## MgSiAs2O8 (Amm2): the strain along [010] under uniaxial stress needed for a wanted minimum direct gap

The aim is to find the strain along [010] under uniaxial stress at which MgSiAs2O8 (Amm2) has a minimum direct gap of 4.059 eV, to within 0.010 eV. I use mBJ in VASP 6.6.1. The crystal structures were relaxed beforehand with r2SCAN. I can run calculations only at the following settings: -2, -1, 0, +1 and +2 %.

Starting at +1 %, I get 3.985 eV. The value is below the target. To find the direction, I run a second point at −1 %, which gives 4.123 eV. A straight line through the last two runs reaches the target at about −0.1 %. The nearest available setting is 0 %, which gives 4.053 eV. It matches the target of 4.059 eV within the tolerance. Search complete.